### Looking through crystals of three elements for the right minimum direct gap

The question was which of 9 crystals of three elements has a minimum direct gap of 2.98 eV, within 0.08 eV. I calculated the minimum direct gap one candidate at a time with rev-vdW-DF2 in VASP. For each candidate, the mean nearest-neighbour distance is known from previous calculations:

| candidate | mean nearest-neighbour distance (Å) |
|---|---|
| Pb3Te2Se (P-3m1) | 3.176 |
| HfSnO4 (P-4m2) | 2.046 |
| SnPbBr4 (R-3m) | 3.035 |
| AlB2N3 (Amm2) | 1.496 |
| ZnPbS2 (R3m) | 2.470 |
| HfPtS4 (P-3m1) | 2.471 |
| Sn2H2Se (C2/m) | 2.135 |
| Ge3Sb2O9 (P6_3/m) | 1.797 |
| ScB5N6 (Cm) | 1.510 |

Earlier results for crystals of three elements show that those with a larger mean nearest-neighbour distance mostly have a smaller minimum direct gap, so I used that to guide the choice. Starting with HfSnO4, I got a minimum direct gap of 1.95 eV. Since the result was too low, I moved to a crystal with a smaller mean nearest-neighbour distance, AlB2N3 (1.496 Å), and got 2.99 eV. This one fits, and the search ended after two runs.